Adjusting share of Ga replaced by Se to reach a chosen lattice parameter a in GaP (wurtzite)

I wanted to find the share of Ga replaced by Se at which the lattice parameter a of GaP (wurtzite) reaches 3.8530 Å, within 0.0020 Å, using PBEsol calculations in the unnamed plane-wave code. The available settings are limited to 0, 4.17, 6.25 and 12.5 %, and I have no runs at any other value.

The first run, at 0 %, gave 3.8332 Å. Because the first result was too low at the extreme setting, only one side of the range is left to search. I took 6.25 % next and obtained 3.8541 Å. The result lies within the tolerance of the target, so no further runs are needed.